Which strain along [0001] under uniaxial stress brings the volume per atom of InN (wurtzite) to 16.20 Å³? We accept results within 0.02 Å³. Each run is done with VASP at the PBE level. Runs are only possible at -1.5, 0, +1.5 and +3 %.

Run 1 is at 0 % and gives 16.09 Å³.

The search stands at a value that is too low. It is known that stretching a crystal usually gives it more volume. Following that, the next setting is +1.5 %. It gives 16.21 Å³. This value is close enough to the target of 16.20 Å³. The search took two runs.